Among 12 films that contain zinc, the search looks for an ionisation energy of 6.501 eV, within 0.100 eV. Each candidate receives its own calculation with HSE06 in the unnamed code. Before these calculations, a relaxation with PBEsol fixed the crystal structures.

Each candidate already has a calculated band gap from earlier work, listed here:

```
candidate	crystal structure	film	band gap (eV)
MgZnO2(010)	C2/m	7.5 Å	2.4
Zn4HgTe2Se3(11-20)	R3m	8.3 Å	2.2
MgZnCdP2(11-20)	–	8 Å, Cd at the surface	1.0
ZnBeGeSnP4(100)	I-4	13.5 Å	0.5
MgZnSe2(11-20)	R3m	10.2 Å	3.2
K2ZnCdBi2(11-20)	P-6m2	4.8 Å	1.5
ZnSnF6(10-10)	R-3	6.0 Å	4.7
ScZnInO4(11-20)	R3m	8.5 Å	3.4
Mg2ZnO3(11-20)	P-3m1	6.0 Å	2.8
ZnHgSeS(11-20)	P3m1	4.0 Å	2.9
Sr2ZnAsP(100)	Cmc2_1	8.4 Å	1.2
ZnHgTeSe(11-20)	R3m	4.3 Å	2.4
```

The search relies on a trend from earlier results for films that contain zinc: where the band gap is larger, the ionisation energy is mostly higher as well.

A calculation for ZnHgTeSe(11-20), the first candidate, gives an ionisation energy of 5.850 eV.

The result falls short of the target. The search moves to a larger band gap and takes Mg2ZnO3(11-20) (2.8 eV), which gives 5.640 eV.

Mg2ZnO3(11-20) moves the result away from the target, which shows that the band gap alone does not decide the outcome. Since the value lies below the target, the search picks MgZnSe2(11-20), whose band gap of 3.2 eV is larger. It gives 6.519 eV.

With this match, the search concludes after three runs.